Which strain along [001] under uniaxial stress gives La2Zr2O7 (Fd-3m) a volume per atom of 14.277 Å³, within 0.010 Å³? Each run is a PET-OMAD-S calculation in UPET 0.3.1. Only the settings -2.4, -1.6, -0.8 and 0 % are open for runs.

Initial setting -1.6 % gives 14.321 Å³. The value so far is too high. Since stretching a crystal usually gives it more volume, the next setting is -2.4 %, which gives 14.271 Å³. That is near enough to 14.277 Å³, so the search ends after two runs. An interpolation between runs gives about -2.304 % for exactly 14.277 Å³.